The task is to find the share of Ti replaced by Cr that brings the lattice parameter b of Ti8CN3 (C222) to 7.804 Å, within 0.070 Å. Each run is a calculation with PBEsol in Quantum ESPRESSO. Calculations are available only at the following settings: 0, 12.5, 75 and 100 %.

At 0 %, the starting point, the value is 8.794 Å. The value from the first run is too high. That run used the outermost setting, so nothing lies further in that direction. We therefore turn to 75 %, and obtain 7.844 Å. That value falls within the tolerance, and the search stops here.